Matching a target Fermi velocity within crystals of space group R-3m that contain lead

This search covered 11 crystals of space group R-3m that contain lead and sought a Fermi velocity of 11.729 ×10⁵ m/s, within 0.300 ×10⁵ m/s. Each candidate was calculated individually with PBEsol using VASP.

For each candidate, the mean nearest-neighbour distance had been obtained in earlier calculations. These values are shown below.

```
candidate  mean nearest-neighbour distance (Å)
Pb2IN                                    2.787
TiPbN2                                   2.240
PbBi                                     3.204
ZnPbTe2                                  2.952
IrPb                                     2.824
CdPb                                     3.287
InPb                                     3.389
VPbN2                                    2.207
HgPbTe2                                  3.077
RhPb                                     2.782
PbC                                      1.894
```

Candidates were chosen according to earlier findings for crystals of space group R-3m that contain lead, in which a larger mean nearest-neighbour distance mostly accompanied a higher Fermi velocity. The calculation for RhPb, the first candidate, yielded 6.373 ×10⁵ m/s. As the result was too low, InPb followed, with a larger mean nearest-neighbour distance of 3.389 Å. It gave 11.924 ×10⁵ m/s. The search among crystals ended here, as this candidate matched the target within the tolerance.